The question is which share of Se replaced by S gives InCuSe2 (I-42d) a density of 5.8 g/cm³, within 0.1 g/cm³. It was answered by calculations with r2SCAN+D3(BJ) in the unnamed code. Bear in mind that we can only look at 0, 25, 50, 75 and 100 %, since those are the settings for which runs can be done here.

At 75 %, the starting point, the result is 5.1 g/cm³. The value is below the target. With only one point the direction is not yet known, so we tried 100 % next and got 4.8 g/cm³. A straight line through the last two runs reaches the target at about 17 %. The nearest available setting is 25 %, which gives 5.6 g/cm³. A straight-line estimate through the last two runs lands at about 6 %. Since 0 % is the nearest available setting, that was run next, giving 5.8 g/cm³. That meets the target within the tolerance, which ends the search after four runs.